## Search for a target transverse speed of sound among crystals of three elements

This section identifies which of 13 crystals of three elements has a transverse speed of sound of 4.245 km/s, within 0.100 km/s. The transverse speed of sound is calculated for one candidate at a time with PBE in the unnamed code. Already known for all candidates is the mean atomic mass, shown in the table below.

```
candidate	mean atomic mass (u)
CaZrSi2 (Amm2)	46.87
HgReO3 (cubic perovskite)	86.96
AlGa4As5 (I-4m2)	68.05
LiZnP (half-Heusler)	34.43
HfPtSi (half-Heusler)	133.89
Y2BiSb (P4/mmm)	127.14
Sn4SeS7 (R3m)	64.85
YSc2N3 (Cmcm)	36.81
Li6BiAs (P4/mmm)	40.69
TaNb5N6 (P-62m)	60.79
Zr3GeO8 (P2/m)	39.52
In3As2P (I-4m2)	87.55
Ta2SiC (P4/mmm)	100.50
```

The choice of candidates rests on a trend seen in earlier results for crystals of three elements, where a higher mean atomic mass mostly comes with a lower transverse speed of sound.

The initial calculation, for CaZrSi2, yields 3.980 km/s. Since the result is too low, Zr3GeO8 is chosen next for its lower mean atomic mass (39.52 u). Its calculation yields 4.199 km/s. This crystal thus meets the target of 4.245 km/s within the tolerance and ends the search after two runs.